The task is to find the biaxial strain in the (111) plane that brings the density of InP (zinc blende) to 4.75 g/cm³ within 0.01 g/cm³. To this end, calculations were performed with Vashishta in LAMMPS 22 Jul 2025. It should be noted that results can be obtained only at -1.5, -0.75, 0, +0.75 and +1.5 %.

The initial run was made at 0 % and produced 4.79 g/cm³. The value obtained so far is too high. Since stretching a crystal usually lowers its density, the next run was made at +1.5 %, which gives 4.71 g/cm³. On a straight-line estimate through the last two results, the target lies at about +0.75 %. The next run was therefore made at +0.75 %, the nearest possible setting, and gave 4.75 g/cm³. The tolerance is met, and the search is accordingly closed.

For reference, all runs reported so far are summarised in the table below, in order of execution.

```
strain (%)  density (g/cm³)
0                      4.79
1.5                    4.71
0.75                   4.75
```